**Tuning the strain normal to the plane of Hf3Al3C5 (P6_3/mmc) by biaxial strain in the (0001) plane**

Which biaxial strain in the (0001) plane gives Hf3Al3C5 (P6_3/mmc) a strain normal to the plane of 0.53 %, within 0.05 %? Runs with PBEsol in the unnamed code are used to find it. Runs are available only at -1, -0.5, +0.5 and +1 %.

Run one is at +1 % and gives −0.51 %. So far the result is too low. Because a crystal that is stretched in a plane usually gets thinner across it, the search moved to −0.5 %. That run gave 0.26 %. From a straight line through the last two runs, the target lies at about −1.03 %. At −1 %, the nearest setting, the result is 0.51 %. This value lies close enough to the target of 0.53 %. The search is complete.

All runs are listed below in the order they were made.

| strain (%) | normal strain (%) |
|---|---|
| 1 | −0.51 |
| −0.5 | 0.26 |
| −1 | 0.51 |